The task is to find a crystal with an elastic constant C13 of 24.1 GPa, within 2.0 GPa, among 9 crystals that contain copper. Each candidate is calculated separately with PET-MAD-S 1.6 in UPET. The table below lists the formation energy of each candidate, as known from earlier calculations.

```
candidate    structure  formation energy (eV/atom)
Cu2AuAsTe4       P-42m                      -0.022
Al3Cu4Ag3         P3m1                       0.013
Cu3AsS3            R3c                      -0.237
TiZnCu2Se4       I-42m                      -0.723
Mg2Cu5          I4/mmm                      -0.019
Mg2Cu2AsP        P-6m2                      -0.389
Li4CuAgP2          R3m                      -0.519
Rb2CuBiF6       P4/mmm                      -2.412
BaSrCu2S2F2       P4mm                      -2.325
```

For crystals that contain copper, previous results link the two properties. A higher formation energy usually comes with a higher elastic constant C13. This guides the choice. For Mg2Cu2AsP, the first candidate, the calculation yields 32.7 GPa. Too high a result points to a crystal with a lower formation energy. The choice is TiZnCu2Se4, with -0.723 eV/atom. It yields 58.6 GPa. The result for TiZnCu2Se4 moved away from the target, against the rule of thumb. The formation energy is evidently not all that counts. The search continues. Since the value is too high, the next candidate should have a lower formation energy. For BaSrCu2S2F2 (-2.325 eV/atom), the result is 51.0 GPa. The next candidate, Rb2CuBiF6, has a lower formation energy of -2.412 eV/atom, since the last result was too high. It gives 22.7 GPa. The result falls within the tolerance around the target. This crystal is therefore the one looked for, found after four runs.